For ZrHfO4 (P-4m2), the pressure is varied until the change in volume per atom is −1.8 % within 0.2 %. Each run is a PET-OMat-S calculation in UPET. Possible settings: 3, 6, 9 and 12 GPa only.

The first run, at 12 GPa, gives −6.0 %. First run at an end of the range: too low. Remaining settings all lie on one side, and 9 GPa is next, with −4.7 %. Drawing a straight line through the last two results puts the target near 2.3 GPa. Next run at 3 GPa, the nearest available, gives −1.7 %. Target reached within the tolerance after three runs, so no further runs are needed.